The task is to find the strain along [001] under uniaxial stress at which PtIrWMo (Pmm2) has a uniaxial stress of −8.6 GPa. A deviation of 1.0 GPa is allowed. Each run is a calculation with r2SCAN, done in VASP. The allowed settings are -2, -1, +1 and +2 %. We cannot run a calculation at any other setting.

The first run is at −2 %. It gives −10.7 GPa.

We have a value that is too low. It is known that more stretching needs more tensile stress. This points to +1 % as the next setting. That run gives 4.7 GPa.

The target falls between the values at −2 % and +1 %. The next setting, −1 %, lies between them. It gives −5.1 GPa.

No setting meets the tolerance. The target −8.6 GPa falls between the results for −2 % and −1 %, which are neighbouring settings. The closer of the two is −2 %. It gives −10.7 GPa. A linear estimate puts the target at about −1.6 %.